Which biaxial strain in the (0001) plane gives LiTaO3 (R3c) the wanted volume per atom

Search for LiTaO3 (R3c): at what biaxial strain in the (0001) plane is the volume per atom equal to 10.888 Å³, within 0.040 Å³? Each run is a PET-OMat-S calculation in UPET. Runs are available only at -2.4, -1.2, 0, +1.2 and +2.4 %.

The search starts at +1.2 %. The result is 11.007 Å³. Current value: too high. It is known that stretching a crystal usually gives it more volume. That points to 0 %, which gives 10.823 Å³. Result: no setting found. The target, 10.888 Å³, sits between the values for the neighbouring settings 0 % and +1.2 %. 0 % is nearest with 10.823 Å³. A linear estimate places 10.888 Å³ at about +0.4 %.